Which of 15 magnesium vacancies has a defect formation energy of 8.027 eV, within 0.300 eV? The defect formation energy is calculated with PBEsol in VASP, one candidate at a time. Previous calculations provide the outward shift of the neighbours for all candidates:

| candidate | crystal structure | defect | mean outward shift of neighbours (Å) |
|---|---|---|---|
| MgZn2SeS2 | P3m1 | Mg vacancy, cell of 23 atoms | -0.12 |
| MgScGaO4 | Imma | Mg vacancy, cell of 27 atoms | 0.15 |
| Mg3Te2Se | I-4m2 | Mg vacancy (next to 4 Te), cell of 29 atoms | -0.34 |
| Mg3ZnS4 | Cmmm | Mg vacancy (site 2 of 2), cell of 31 atoms | 0.05 |
| MgZnCd2O4 | Amm2 | Mg vacancy, cell of 31 atoms | 0.33 |
| MgCuP | Pnma | Mg vacancy, cell of 23 atoms | -0.01 |
| Mg4TeSe3 | Cm | Mg vacancy (site 1 of 4), cell of 31 atoms | -0.21 |
| MgCuSb | half-Heusler | Mg vacancy, cell of 23 atoms | -0.06 |
| MgCdSn2O6 | R3 | Mg vacancy, cell of 39 atoms | 0.12 |
| MgMnO3 | R-3 | Mg vacancy, cell of 39 atoms | 0.10 |
| Mg5ZnO6 | Cmmm | Mg vacancy (site 3 of 3), cell of 23 atoms | 0.11 |
| MgAg2SiS4 | I-4 | Mg vacancy, cell of 31 atoms | -0.15 |
| MgSe2O5 | Pbcn | Mg vacancy, cell of 31 atoms | 0.16 |
| CaMg3H8 | Immm | Mg vacancy (site 2 of 2), cell of 23 atoms | -0.15 |
| MgAl2S4 | Pnma | Mg vacancy, cell of 27 atoms | 0.04 |

Previous results for magnesium vacancies suggest a link: a larger outward shift of the neighbours mostly comes with a higher defect formation energy. The choice of candidates follows this. First comes the Mg vacancy in MgCuP, with a defect formation energy of 1.633 eV. The result is below the target. A crystal with a larger outward shift of the neighbours is next, the Mg vacancy in MgZnCd2O4 at 0.33 Å, and it gives 8.393 eV. Since the value is too high, the Mg vacancy in MgScGaO4 is chosen next for its smaller outward shift of the neighbours, 0.15 Å. It gives 8.996 eV. The value for the Mg vacancy in MgScGaO4 moved the wrong way. The rule of thumb based on the outward shift of the neighbours is only a guide, and the search continues. Since the value is too high, the Mg vacancy in MgMnO3 is chosen next for its smaller outward shift of the neighbours, 0.10 Å. It gives 7.066 eV. A linear estimate through the last two points gives an outward shift of the neighbours of about 0.12 Å. The nearest candidate still untried is the Mg vacancy in MgCdSn2O6, at 0.12 Å, and it gives 9.313 eV. The result is above the target. A crystal with a smaller outward shift of the neighbours is next, the Mg vacancy in Mg5ZnO6 at 0.11 Å, and it gives 7.952 eV. That settles it: this is the crystal that was looked for.